The task is to find, among 14 crystals that contain aluminium, one whose volume per atom equals 33.528 Å³ within 0.900 Å³. Each candidate is calculated in turn with SIESTA at the PBE level. The mean atomic mass of each candidate is already known and is listed below.

\begin{tabular}{lrr}
\hline
candidate & structure & mean atomic mass (u) \\
\hline
TaAl & P4/mmm & 104.0 \\
Al3InSb4 & P-43m & 85.4 \\
Al5GaAs3P3 & Cm & 43.5 \\
AlGa5InSb7 & R3m & 95.9 \\
AlGaBi2 & P-4m2 & 128.7 \\
Al2Ga4AsN5 & P3m1 & 39.8 \\
Al2Ga2SiO8 & C2/m & 26.9 \\
Al5SbP4 & Imm2 & 38.1 \\
YAlO3 & P6\_3/mmc & 32.8 \\
LuScAl2O6 & R3 & 37.0 \\
Al4CoRu & I4/mmm & 44.7 \\
Al5Ga3Au4 & P-43m & 94.3 \\
YAlN2 & P4/mmm & 36.0 \\
Hf4ZnAlGa5Ag & P-1 & 105.2 \\
\hline
\end{tabular}

Earlier results for crystals that contain aluminium show that a higher mean atomic mass mostly goes with a larger volume per atom. This is used to guide the choice of candidates.

1. The first candidate is Al3InSb4, and its volume per atom comes out as 31.956 Å³.
2. Since the result is too low, a higher mean atomic mass is required. The candidate AlGa5InSb7 (95.9 u) gives 31.317 Å³.
3. With AlGa5InSb7, the distance to the target increases, so the mean atomic mass cannot be the only relevant quantity. The search is carried on. Since the result is too low, a higher mean atomic mass is required. The candidate Hf4ZnAlGa5Ag (105.2 u) gives 17.343 Å³.
4. For Hf4ZnAlGa5Ag, the rule of thumb fails, as the result departs from the target. Other factors besides the mean atomic mass must play a part, and the search proceeds. As the value lies below the target, AlGaBi2 is selected, having a higher mean atomic mass of 128.7 u. It gives 33.966 Å³.

This is the crystal that was sought, and the search ends after four runs.